The aim here is to find the share of Bi replaced by As at which AlGaBi2 (P-4m2) attains a lattice parameter c of 5.74 Å, to within 0.04 Å. The answer comes from calculations with PET-OMat-S, run in UPET. Within this study, a crystal can be computed at 0, 25, 50, 75 and 100 % only.

A first calculation at 50 % yields 6.04 Å. The value exceeds the target. Since one point alone gives no direction, a further run follows at 0 %, yielding 6.45 Å.

The two latest results, joined by a straight line, suggest about 87 %. At 75 %, the closest available value, the calculation gives 5.89 Å. A straight line through the last two runs reaches the target at about 95 %. The nearest available setting is 100 %, which gives 5.73 Å. That is close enough to the target of 5.74 Å, so the search stops after four runs.